Screening crystals of space group P2_1/c by minimum direct gap

The task is to find, among 9 crystals of space group P2_1/c, one with a minimum direct gap of 1.11 eV within 0.10 eV. Candidates are calculated one after another using HSEsol in VASP 6.6.1. The crystal structures had been relaxed with r2SCAN before these calculations were carried out. We already know the mean atomic mass of all the candidates. The values are listed below.

```
candidate	mean atomic mass (u)
RhAs2	84.25
TiGeO4	30.75
LaCuTeS	90.53
K2SnCl6	45.51
K2TeCl6	46.50
NaSb	72.38
ZrGeO4	37.98
TaNO	70.32
CoAs2	69.59
```

For crystals of space group P2_1/c, previous calculations suggest that as the mean atomic mass rises, the minimum direct gap tends to fall. We choose the next candidate on that basis.

For ZrGeO4, the first candidate, the calculated minimum direct gap is 4.22 eV. Too high. A higher mean atomic mass should help, so NaSb is next, with a mean atomic mass of 72.38 u. It gives 1.09 eV. As this falls within the tolerance, the search ends with this crystal, after two runs in total.